**Finding the biaxial strain in the (0001) plane at which In5BiSb4 (R3m) reaches a target density**

The aim is the biaxial strain in the (0001) plane at which In5BiSb4 (R3m) has a density of 5.728 g/cm³, to within 0.009 g/cm³. Calculations use PBE+D3(BJ) in SIESTA 5.4.2. Only the settings 0, +0.8, +1.6 and +2.4 % are available for calculation, and no values in between can be run.

A first run at 0 % yields 5.858 g/cm³. It is known that stretching a crystal usually lowers its density. Because the current value is too high, the next run used +0.8 % and obtained 5.795 g/cm³.

Drawing a straight line through the last two results puts the target near +1.65 %. The run at +1.6 %, the nearest setting, gives 5.734 g/cm³. That meets the target: at +1.6 %, the result is 5.734 g/cm³, after three runs.

The table below lists every run described above, in the order in which they were made.

```
strain (%)	density (g/cm³)
0	5.858
0.8	5.795
1.6	5.734
```